**Matching a target lattice parameter a in CoNi (P4/mmm) by varying the pressure**

For CoNi (P4/mmm), a lattice parameter a of 2.4275 Å is wanted, within 0.0040 Å. The pressure that gives it is found from SevenNet-0 calculations in SevenNet. Runs are possible only at 0, 5, 10 and 15 GPa.

The starting point is 15 GPa. There, 2.4113 Å is found. The present value is too low. The side to search is set by a known relation: pressure usually shortens the lattice parameters. Accordingly 5 GPa is used. It yields 2.4386 Å.

A straight line through the last two results points to about 9.1 GPa. The closest available setting, 10 GPa, gives 2.4211 Å. No setting meets the tolerance. The target of 2.4275 Å lies between the results of 5 GPa and 10 GPa, which are neighbours among the available settings. Neither result is close enough. The nearest is obtained with 10 GPa, at 2.4211 Å. A straight line between the two results reaches the target at about 8.2 GPa.